# Search over pressure for a given volume per atom of InP (wurtzite)

The aim of this series of runs is to find the pressure at which the volume per atom of InP (wurtzite) reaches 26.14 Å³, within 0.03 Å³. Each run is a GFN1-xTB calculation in tblite 0.8.0. Calculations in this data set can be run only at 0, 0.5, 1 and 1.5 GPa, and no intermediate settings are available.

The search begins at 0 GPa, where the result is 26.70 Å³.
The result up to here was too high. Given that pressure lowers the volume per atom, the appropriate next setting was 0.5 GPa, and it gave 26.51 Å³.
A linear estimate from the last two runs places the target near 1.47 GPa, so the next run is made at the nearest available setting, 1.5 GPa. It yields 26.15 Å³.
With 26.15 Å³ at 1.5 GPa, the target is met, after three runs in total.